A crystal with a chosen volume per atom among crystals that contain tantalum

We looked for a crystal among 11 crystals that contain tantalum whose volume per atom is 16.55 Å³, within 0.20 Å³, calculating one candidate at a time using PBEsol in CP2K. Below are the candidates with their mean atomic mass, a property known in advance.

```
candidate            mean atomic mass (u)
Ta3NbN4O4 (Cm)                      62.98
TaW (Cmme)                         182.39
Ta2Al3Pt (P6_3/mmc)                106.32
Ta3Ag (P2/m)                       162.68
Ta3NbAl4 (I4/mmm)                   92.96
TaSiGe (I4mm)                       93.89
HfTa2SiC4 (P3m1)                    77.06
HfTaAl4 (F-43m)                     77.89
NaTa2BiO6 (Fm-3m)                   68.99
Ta6AlSb (Pm-3)                     154.31
Rb2KTaO8 (I-42m)                    43.25
```

Earlier results for crystals that contain tantalum show that those with a higher mean atomic mass mostly have a larger volume per atom. This guides the choice of the next candidate. The first candidate is HfTaAl4, whose volume per atom comes out at 16.31 Å³. The result lies below the target. We therefore moved to a higher mean atomic mass and tried Ta3NbAl4 (92.96 u), which gives 16.53 Å³. This crystal meets the target of 16.55 Å³ and is the one we wanted. The search took two runs.